At which biaxial strain in the (0001) plane would the volume per atom of Ti2MnSnO6 (R3) come to 11.648 Å³, within 0.007 Å³? We answered this with PBEsol runs in VASP 6.6.1. Only the settings 0, +0.5, +1 and +1.5 % were accessible to the calculations.

We started at +1.5 %, which gave 11.743 Å³. Because stretching a crystal usually gives it more volume, and the value so far was too high, we moved to +0.5 %. It gave 11.644 Å³. This met the target of 11.648 Å³ within the tolerance after two runs in total.